The question is at which shear strain between [100] and [010] the mean nearest-neighbour distance of TiSi (Pnma) reaches 2.437 Å, within 0.001 Å. Calculations with LDA in CP2K 2026.2 answer it. The permitted settings are 0, +1.12, +2.25 and +3.38 %. Runs at other settings are not possible.

The first run, at 0 %, gives 2.446 Å. The opening run used the extreme setting at one end. Its value lay above the target. The remaining candidates all lie on one side of it. Of these, +2.25 % comes next. It yields 2.437 Å. This is close enough to the target. No further runs are needed.